I sought, among 8 sheets that contain selenium, a crystal with a minimum direct gap of 1.206 eV within 0.030 eV. The minimum direct gap was computed with PBE+D3(BJ) in VASP 6.6.1, one candidate at a time. I begin with the mean nearest-neighbour distance of the candidates, known from earlier calculations and given in the table below.

```
candidate                      form  mean nearest-neighbour distance (Å)
SiSeS          parallel, Se over Se                               2.3724
ScAsTeSe2              single layer                               2.7190
Sc2Te2Se    turned 180°, Te over Se                               2.7748
Hf2SnSe3S3             single layer                               2.5906
Hf2SeS3                single layer                               2.5583
HgSnTeSe               single layer                               2.7855
ScBiTeSe2      parallel, Te over Sc                               2.8297
Sn2Se3S                    3 layers                               2.6641
```

For sheets that contain selenium, previous results indicate that the minimum direct gap is mostly smaller when the mean nearest-neighbour distance is larger. This tells me which candidate to take next.

A first calculation, for ScBiTeSe2, gives 0.473 eV.

Since the value falls short of the target, the next candidate should have a smaller mean nearest-neighbour distance. I chose Hf2SeS3 (2.5583 Å) and obtained 0.898 eV.

As the value is too low, I went on to SiSeS, whose mean nearest-neighbour distance of 2.3724 Å is smaller. The calculation gives 1.222 eV.

That matches the target of 1.206 eV, and the search among the crystals is complete.